## Tuning the density of Ge3N4 (I-43d) through the biaxial strain in the (111) plane

The density of Ge3N4 (I-43d) is to be brought to 5.895 g/cm³, within 0.010 g/cm³, by choosing the biaxial strain in the (111) plane. Calculations use PBEsol in VASP. Only the settings -1.5, -0.75, 0, +0.75 and +1.5 % are available for calculation.

Starting at 0 %, the result is 5.767 g/cm³. The last result was too low. The relevant physical fact is that stretching a crystal usually lowers its density. Accordingly, -0.75 % was chosen next. This run gave 5.834 g/cm³. From a straight line through the last two results, the target lies at about -1.43 %. The next run is at -1.5 % and gives 5.902 g/cm³. This is within the tolerance. The search is complete.